**Control of lattice parameter c in NaLaTi2O6 (P4/mmm) by pressure**

At which pressure does the lattice parameter c of NaLaTi2O6 (P4/mmm) reach 7.7667 Å, within 0.0070 Å? This is answered by calculations with SevenNet-0 in SevenNet. Calculations are available only at the following settings: 0, 2.5, 5, 7.5 and 10 GPa.

The first run, at 0 GPa, gives 7.8691 Å. The current value is too high, and pressure usually shortens the lattice parameters. Accordingly, 5 GPa is chosen next. It gives 7.8005 Å. A linear estimate gives about 7.5 GPa. The next run uses the nearest available setting, 7.5 GPa, and yields 7.7679 Å. The target is reached within the tolerance after three runs, and the search ends here.